Candidates for a target change in volume per atom among bromine-doped crystals that contain tellurium

Question: which of 10 bromine-doped crystals that contain tellurium has a change in volume per atom of -0.385 %, within 0.090 %? The change in volume per atom is calculated with rev-vdW-DF2 in VASP, one candidate at a time.

Values of the distance to the site's neighbours from earlier calculations are given for each candidate in the table below.

```
candidate   crystal structure                      defect  mean distance to neighbours (Å)
TiMoTe2S2               P-6m2  Br-doped, cell of 24 atoms                            2.661
NbMoTe2Se2              P-6m2  Br-doped, cell of 24 atoms                            2.598
PtTe                     R-3m  Br-doped, cell of 28 atoms                            2.656
VMoTe3Se                 P3m1  Br-doped, cell of 24 atoms                            2.601
MoTeSe                     Pm  Br-doped, cell of 24 atoms                            2.721
GeSb4Te7                P-3m1  Br-doped, cell of 36 atoms                            3.186
WMo3Te6Se2              P-6m2  Br-doped, cell of 36 atoms                            2.678
WMo3Te4S4                P3m1  Br-doped, cell of 36 atoms                            2.626
SnSb2Te4                 R-3m  Br-doped, cell of 28 atoms                            3.225
WMo3Te5Se3               P3m1  Br-doped, cell of 36 atoms                            2.674
```

The selection uses a trend seen in earlier results for bromine-doped crystals that contain tellurium: a larger distance to the site's neighbours mostly comes with a larger change in volume per atom. The search begins with Br-doped WMo3Te5Se3, for which the calculated change in volume per atom is 0.197 %. Too high. Moving to a smaller distance to the site's neighbours, Br-doped NbMoTe2Se2 (2.598 Å) is calculated next and gives -1.114 %. A straight line through the last two results puts the target at a distance to the site's neighbours of about 2.640 Å. Of the remaining candidates, Br-doped WMo3Te4S4 comes nearest (2.626 Å). It gives -0.817 %. Since the result falls short of the target, the search turns to Br-doped TiMoTe2S2, whose distance to the site's neighbours is larger, at 2.661 Å. Its result is 2.475 %. Since the result exceeds the target, the search turns to Br-doped PtTe, whose distance to the site's neighbours is smaller, at 2.656 Å. Its result is -0.342 %. This crystal satisfies the tolerance for the target value -0.385 %, which ends the search after five runs.